The aim here is to find the pressure at which WSi2 (I4/mmm) has a lattice parameter a of 3.195 Å, within 0.002 Å, using PBE calculations in CP2K 2026.2. The permitted settings are fixed at 0, 1.5, 3, 4.5 and 6 GPa, and no other values can be requested.

The first run, at 0 GPa, gives 3.224 Å. Because pressure usually shortens the lattice parameters and the current value is too high, the workflow selects 3 GPa as the next setting. It returns 3.209 Å. Drawing a straight line through the two most recent points suggests about 5.8 GPa. The closest setting that can be used is 6 GPa, yielding 3.194 Å. That is within the tolerance of the target value, and no further runs are needed.

The following table records each of the runs in turn, from first to last.

| pressure (GPa) | a (Å) |
|---|---|
| 0 | 3.224 |
| 3 | 3.209 |
| 6 | 3.194 |